## On the pressure required for a given volume per atom of Mn3Al6NiCu2 (P2/m)

This section seeks the pressure that brings the volume per atom of Mn3Al6NiCu2 (P2/m) to 12.841 Å³ within 0.030 Å³, using a series of PBE calculations in VASP 6.6.1. The set of settings at which calculations were possible is limited to 0, 1.5, 3, 4.5 and 6 GPa.

The starting point is 0 GPa, for which the calculation returns 12.983 Å³. At this stage the result is too high. It is known that pressure lowers the volume per atom, and the search therefore moves to 3 GPa. This setting gives 12.698 Å³. A straight line through the preceding two runs meets the target at approximately 1.5 GPa. Since 1.5 GPa is the nearest setting available, the calculation is made there, giving 12.835 Å³. Since this agrees with the target of 12.841 Å³ to within the tolerance, the search concludes after three runs.